Finding the thickness of a film with (110) faces that gives GaSb (zinc blende) a chosen ionisation energy

The question is which thickness of a film with (110) faces gives GaSb (zinc blende) an ionisation energy of 4.317 eV, with a tolerance of 0.007 eV. Runs with PBE in SIESTA settle it. The geometries rest on PBEsol, with which we relax each crystal before the calculations reported here. The calculations cover only the settings 4.3, 8.6, 13 and 17.3 Å.

A first calculation at 8.6 Å returns 4.392 eV. The result lies above the target. Since a single run does not show the direction, we try 4.3 Å next and obtain 4.657 eV. The last run lies further from the target than the one before, so we cross to 17.3 Å. It returns 4.322 eV. The value falls within the tolerance, which concludes the search.